The task is to find the thickness of a film with (11-20) faces at which AlBN2 (P3m1) has a minimum direct gap of 2.911 eV, within 0.040 eV. The calculations use TPSS in VASP. The structures were not relaxed with the method used here. They were relaxed with r2SCAN first. Results can be obtained at 4.3, 5.7, 7.1 and 8.6 Å only.

The first run is at 7.1 Å and gives 2.699 eV. The result lies below the target. The direction is not yet known from a single run. A second run at 5.7 Å gives 2.570 eV.

That moved away from the target. So the search turns to the other side, at 8.6 Å, which gives 2.925 eV. This lies within the tolerance. The search ends after three runs.